**Band gap across crystals of space group Cm: finding a crystal with a set value**

Problem: which of 13 crystals of space group Cm has a band gap of 1.17 eV, within 0.10 eV? The band gap is calculated for one candidate at a time with r2SCAN in VASP.

Already available for each candidate is its mean atomic mass, as listed here.

```
candidate  mean atomic mass (u)
Al3BSb4                    72.3
YAl7N8                     24.4
PtS2                       86.4
GaN                        41.9
W2N3                       81.9
HfO2                       70.2
MgZn3O4                    35.6
ScAl7N8                    21.6
Ga3AlAs4                   67.0
SnSe                       98.8
Al2GaN3                    27.6
AlGa3P4                    45.0
BeSe                       44.0
```

Since earlier results for crystals of space group Cm show that a higher mean atomic mass mostly comes with a smaller band gap, the mean atomic mass serves as a guide.

To start, we take BeSe, which gives 3.04 eV.

Too high, then. Next is Al3BSb4, whose mean atomic mass of 72.3 u is higher, and it yields 0.35 eV.

From a linear estimate, the target corresponds to a mean atomic mass near 63.7 u. The closest remaining crystal is Ga3AlAs4, at 67.0 u, and its result is 1.20 eV.

With this crystal the search ends after three runs.